The task: find the pressure at which LuNbSiGeO8 (I-4m2) has a density of 5.89 g/cm³, give or take 0.01 g/cm³. Each trial is an rVV10 calculation run in the unnamed code. Only the settings 0, 2, 4 and 8 GPa are open to us, so we work with these.

The first run, at 8 GPa, gives 6.12 g/cm³.

So far the result is too high. Here it helps that pressure raises the density. Following that, we move to 4 GPa, which gives 6.01 g/cm³.

Drawing a straight line through the last two points, we expect the target near -0.4 GPa. We run the closest setting, 0 GPa, and get 5.89 g/cm³.

This is within the tolerance, so the search ends here.